For HfPtSi (half-Heusler), we want a density of 12.193 g/cm³ (within 0.020 g/cm³) and ask which biaxial strain in the (111) plane gives it. Calculations with rSCAN in VASP were used to find out. Only the settings -1.5, -0.75, 0, +0.75 and +1.5 % were possible for the runs.

At +0.75 %, the result is 11.866 g/cm³. So far the value is too low. We know that stretching a crystal usually lowers its density, so the next step was -0.75 %, which gave 12.085 g/cm³. Drawing a straight line through the last two results puts the target near -1.49 %, so we ran the closest available setting, -1.5 %, and got 12.193 g/cm³. That is within the tolerance, so the search stops here.

All of the runs described so far are summarised in the table below, in the order in which they were made.

```
strain (%)  density (g/cm³)
0.75                 11.866
-0.75                12.085
-1.5                 12.193
```